Following the minimum direct gap of SiGeSn2O8 (Pm) as the biaxial strain in the (001) plane changes, up to the target value

Here the task is to find which biaxial strain in the (001) plane gives SiGeSn2O8 (Pm) a minimum direct gap of 3.40 eV, within 0.02 eV, and HSE06@PBE calculations in GPAW 26.7.0 do the work. All crystal structures had been relaxed with PBEsol before these calculations were run. What we have to work with is a fixed set of settings, namely -1.5, -0.75, 0, +0.75 and +1.5 %.

Our opening run at 0 % yields 3.34 eV. That's below the target. Since one run can't tell us the direction, we add a run at +1.5 %, which gives 3.17 eV. A straight line through the last two runs reaches the target at about −0.53 %. The nearest setting we can use is −0.75 %, and it gives 3.43 eV. No available setting reaches the target. Between −0.75 % and 0 %, which are neighbours, the results straddle 3.40 eV without either landing within the tolerance. The closer result belongs to −0.75 %, at 3.43 eV, and if we draw a straight line between the two points, the target falls at about −0.50 %.